We are looking among 12 sheets that contain selenium for one with an electron affinity of 4.77 eV, give or take 0.07 eV. Candidates are calculated one by one with PBE in GPAW. Before these calculations, the structures were relaxed with a different method, PBE+D3(BJ).

The band gap for each candidate is already known from earlier calculations:

| candidate | form | band gap (eV) |
|---|---|---|
| BiSbTeSe2 | 3 layers | 0.5 |
| GeSn2Se6 | 2 layers | 0.4 |
| Hf3TiSe7S | 2 layers | 0.3 |
| HfPt3Se8 | 2 layers | 0.3 |
| W2Se3S | 2 layers | 1.2 |
| WMoSe2S2 | single layer | 1.5 |
| ZrSe2 | single layer | 0.7 |
| Ga3InSe2S2 | single layer | 2.0 |
| ZrSeS | single layer | 0.5 |
| InSe | single layer | 1.7 |
| BiSbSe2I2 | single layer | 1.5 |
| SnSe2 | single layer | 0.8 |

Earlier work on sheets that contain selenium gives a useful rule of thumb: larger band gap, mostly smaller electron affinity. That is what steers the next pick.

We start with Ga3InSe2S2. Its electron affinity is 3.79 eV.

Below target, so on to W2Se3S, where the band gap is smaller (1.2 eV). It gives 3.56 eV.

Against the rule of thumb, W2Se3S ends up further from the target. Band gap is only part of the picture, so the search goes on. We fell short, so the next pick has a smaller band gap. That is HfPt3Se8, with 0.3 eV, giving 4.71 eV.

The search is done, since this crystal is the match. Total: three runs.